Among 8 gold-doped crystals, one with a change in volume per atom of 2.951 % is sought. The tolerance is 0.080 %. Calculations use PBEsol in VASP and cover one candidate per run.

The following table gives the distance to the site's neighbours of the candidates. These values come from earlier calculations.

```
candidate   crystal structure                      defect  mean distance to neighbours (Å)
Mg2ZnS3                 P-3m1  Au-doped, cell of 24 atoms                            2.607
Mg                        fcc  Au-doped, cell of 27 atoms                            3.066
AlCu                NiAs type  Au-doped, cell of 36 atoms                            2.724
ZnGeO3                    R-3  Au-doped, cell of 40 atoms                            2.154
GaN               zinc blende  Au-doped, cell of 32 atoms                            2.163
ZnCu2GeTe4              I-42m  Au-doped, cell of 32 atoms                            2.681
ZnSnSb2                 I-42d  Au-doped, cell of 32 atoms                            2.646
TaCo4Mo                 F-43m  Au-doped, cell of 24 atoms                            2.454
```

Among gold-doped crystals, a larger distance to the site's neighbours mostly goes with a smaller change in volume per atom. Earlier results show this. The search uses it as a guide.

Au-doped Mg2ZnS3 is calculated first. It gives 1.885 %. The result falls short. The search moves to a smaller distance to the site's neighbours. The candidate is Au-doped TaCo4Mo, at 2.454 Å. The result is 2.958 %. This crystal is the one sought. The search ends after two runs.